**Finding the biaxial strain in the (111) plane that gives CaO (rock salt) a target birefringence**

For CaO (rock salt), the birefringence should come to -0.007, within 0.001. Calculations with N12 in VASP determine the biaxial strain in the (111) plane needed. Calculations are available only at the following settings: -1.6, -0.8, 0, +0.8 and +1.6 %.

The first run, at 0 %, gives 0.000. Since the result is too high and one run cannot tell the direction, a second run follows at −1.6 %. It gives 0.013. A straight line through the last two runs reaches the target at about +0.86 %. The nearest available setting is +0.8 %, which gives -0.006. With this value inside the tolerance, no further runs are needed.